Among 11 crystals that contain silicon, one is sought whose band gap equals 5.45 eV, to within 0.20 eV. Candidates are calculated one after another with PBE0@PBE, using GPAW 26.7.0. The calculations rest on crystal structures obtained beforehand by relaxation with PBEsol. The candidates and their known values of the mean atomic mass are presented in the following table.

| candidate | structure | mean atomic mass (u) |
|---|---|---|
| ZrSi5N8 | I-4 | 24.55 |
| ZrHfSi2O8 | I-4m2 | 37.82 |
| Ba2SrAl3Si3H3 | R3 | 44.21 |
| SiGe5N8 | Pm | 35.95 |
| ZnSiN2 | P3m1 | 30.37 |
| ZrHfSi2Ge4O16 | C2/m | 36.35 |
| HfSi2C3 | Cmc2_1 | 45.12 |
| Si5Sn | Pm | 43.19 |
| SiSn | wurtzite | 73.40 |
| SiGeSnN4 | Pm | 39.35 |
| SiSn2C3 | Cmc2_1 | 50.26 |

Among crystals that contain silicon, previous calculations indicate that a higher mean atomic mass generally accompanies a smaller band gap. The search is directed accordingly.

The first candidate is Si5Sn, and its band gap comes out at 1.39 eV. Because this value is below the target, the next calculation concerns ZnSiN2, whose mean atomic mass is lower, at 30.37 u. It returns 2.93 eV. This result is too low, so a crystal with a lower mean atomic mass is taken next: ZrSi5N8, whose mean atomic mass is 24.55 u. It gives 5.44 eV. This crystal thus satisfies the condition of the search, which ends here.